Finding the strain along [010] under uniaxial stress that gives CrWN2 (Pmm2) a chosen mean nearest-neighbour distance

The question is this. At which strain along [010] under uniaxial stress does the mean nearest-neighbour distance of CrWN2 (Pmm2) reach 2.1024 Å, within 0.0005 Å? We answer it with calculations using r2SCAN in VASP. Not every setting can be computed. The runs are limited to -2, -1, 0, +1 and +2 %.

Our first run is at 0 %. It yields 2.1005 Å. Here the result is too low. Since stretching a crystal usually moves its atoms apart, we can tell where to look rather than guess. The next run uses +2 %, and it yields 2.1045 Å. A straight line through the last two runs reaches the target at about +1.0 %. The nearest available setting is +1 %, which gives 2.1025 Å. The result lies within the tolerance, so no further runs are needed.